Calculations with HSE06@PBE, run in GPAW, are used here to find the thickness of a film with (110) faces that brings the minimum direct gap of GaP (zinc blende) to 2.442 eV within 0.010 eV. The structures themselves come from an earlier relaxation with PBEsol. The calculations can only be run at a fixed set of settings: 3.8, 7.7, 11.5 and 15.4 Å.

Starting at 3.8 Å, the calculation gives 2.834 eV. With the first run at a limit of the range and its value too high, the remaining candidates all lie on one side. Trying 7.7 Å next gives 2.518 eV. Closer, but not close enough. Pushing on to 11.5 Å gives 2.441 eV. That meets the target within the tolerance, so no further runs are needed.